# Searching films with (11-20) faces for a target ionisation energy

We look for a crystal with an ionisation energy of 5.363 eV, allowing 0.100 eV, among 15 films with (11-20) faces. One candidate at a time is calculated with PBEsol in GPAW 26.7.0.

Previous calculations provide the band gap of each candidate. They are listed in the table below.

| candidate | crystal structure | film | band gap (eV) |
|---|---|---|---|
| In3AsPN(11-20) | P3m1 | 6.0 Å | 0.429 |
| SiGe3(11-20) | P3m1 | 7.9 Å, H-capped | 1.369 |
| BaMgC2O6(11-20) | R-3m | 10.1 Å | 3.836 |
| CaLi4MgSi2(11-20) | R3m | 4.5 Å | 0.155 |
| AlGa2Sb2As(11-20) | P3m1 | 4.2 Å | 1.340 |
| BaPbS2(11-20) | R-3m | 6.5 Å | 0.579 |
| Y2CoAgSb2(11-20) | R3m | 4.6 Å | 0.156 |
| SiGe4Sn(11-20) | P3m1 | 4.1 Å, H-capped | 1.786 |
| Sr2PH(11-20) | P3m1 | 6.6 Å | 1.043 |
| Ga2PN(11-20) | P3m1 | 7.0 Å | 1.126 |
| MgHgTeSe(11-20) | P3m1 | 4.4 Å | 2.092 |
| Li2BrCl(11-20) | P3m1 | 4.0 Å | 5.506 |
| MgCdTe2(11-20) | P3m1 | 11.4 Å | 1.920 |
| MgSnSb2(11-20) | R3m | 9.3 Å | 0.310 |
| BaAlSiH(11-20) | P3m1 | 8.6 Å | 0.500 |

For films with (11-20) faces, previous results suggest a simple guide: where the band gap is larger, the ionisation energy is mostly higher as well. The candidates are picked with this in mind. For Sr2PH(11-20), the first candidate, the calculated ionisation energy is 3.195 eV. The value is too low. A larger band gap should help, so BaMgC2O6(11-20) (3.836 eV) is next. Its result is 6.561 eV. That is too high, so the next candidate has a smaller band gap: MgHgTeSe(11-20), with 2.092 eV. It gives 5.833 eV. The last two points, on a straight line, reach the target at a band gap near 0.966 eV. The nearest candidate still untried is Ga2PN(11-20) (1.126 eV), which gives 5.324 eV. With this result the search is complete, and this is the crystal that was looked for.